We look among 12 crystals that contain gallium for a Debye temperature of 489.5 K, within 7.0 K. The Debye temperature is computed for a single candidate at a time, using PBE in Quantum ESPRESSO.

The table below gives the mean atomic mass of each candidate, which is known in advance.

```
candidate     structure  mean atomic mass (u)
GaInCu2O4         P-3m1                 46.95
ScGa3        Cu3Au type                 63.53
GaP         zinc blende                 50.35
GaIn3P4           P-43m                 67.26
YGa2N3            P-3m1                 45.06
Al2GaSbAs2        I-4m2                 65.88
GaInO3         P6_3/mmc                 46.51
GaF3               R-3c                 31.68
Sc2AlGaN4            Cm                 30.33
GaAs           wurtzite                 72.32
GaInP2            P-4m2                 61.62
GaSb           wurtzite                 95.74
```

Earlier results for crystals that contain gallium show a pattern. Those with a higher mean atomic mass mostly have a lower Debye temperature. This guides the choice of the next candidate.

The search begins with GaSb. The calculation gives 242.3 K.

To bring the value up, we need a lower mean atomic mass. GaInP2 has 61.62 u and gives 344.9 K.

That is too low. So the next crystal should have a lower mean atomic mass. We pick YGa2N3, with 45.06 u. It gives 489.4 K.

That matches the target of 489.5 K. The search ends here, after three runs.